Our goal: tune the biaxial strain in the (001) plane until the band gap of GaCuSiO4 (Cc) comes to 0.799 eV, to within 0.010 eV. Each run is an optB88-vdW calculation done in VASP 6.6.1. The geometry of each crystal comes from an earlier relaxation with PBE. The list of possible settings is short: -1.5, 0, +1.5 and +3 %. Nothing outside that list can be run.

First we try 0 %. The result is 0.738 eV.

The result is too low, and we need a second point to know which way to move. At +1.5 % we get 0.801 eV.

Close enough, so no further runs are needed.